We want to know at which number of layers the minimum direct gap of MoS2 (R3m) comes to 1.575 eV, allowing 0.020 eV either way. r2SCAN calculations in VASP 6.6.1 will tell us. The crystal structures had been relaxed with PBE+D3(BJ) before these calculations. In this exercise, calculations are limited to 1, 2, 3 and 5 layers.

Starting at 3 layers, we obtain 1.733 eV. That is too high. One run does not show which way to go, so the second run is at 1 layer. It gives 1.900 eV.

That moved away from the target. We therefore turn around and try 5 layers, which gives 1.569 eV. That is close enough to the target of 1.575 eV, and we stop after three runs.